### Determination of the strain along [0001] under uniaxial stress at which NaNbO3 (R3m) attains a target band gap

For NaNbO3 (R3m), the strain along [0001] under uniaxial stress giving a band gap of 2.538 eV, with a tolerance of 0.004 eV, was searched for. The calculations were carried out at the PBE+rVV10L level using VASP. The geometries used were obtained from a preceding relaxation with PBEsol. No runs can be carried out except at -0.8, 0, +0.8 and +1.6 %.

Initially, 0 % was used, and 2.482 eV was obtained. With the value below the target and only one run available, a second point was required. At -0.8 %, 2.453 eV was obtained. A straight line through the last two runs reaches the target at about +1.54 %. The nearest available setting, +1.6 %, was used next and gave 2.536 eV. The tolerance is met, and the search is concluded with three runs in total.

The runs are summarized below in chronological order.

| strain (%) | band gap (eV) |
|---|---|
| 0 | 2.482 |
| -0.8 | 2.453 |
| 1.6 | 2.536 |